### Search over biaxial strain in the (010) plane for a target volume per atom of Ga2O3 (C2/m)

Target: volume per atom of Ga2O3 (C2/m) equal to 10.588 Å³ (tolerance 0.040 Å³). Varied: biaxial strain in the (010) plane. Method: vdW-DF-cx, SIESTA. No runs are provided outside the set -1.5, 0, +1.5 and +3 %.

Starting value: 11.290 Å³ at +3 %. The current value is too high. Since stretching a crystal usually gives it more volume, the next setting is +1.5 %, which gives 11.042 Å³. A straight line through the last two runs reaches the target at about -1.2 %. The nearest available setting is -1.5 %, which gives 10.572 Å³. That lies within the tolerance, so no further runs are made.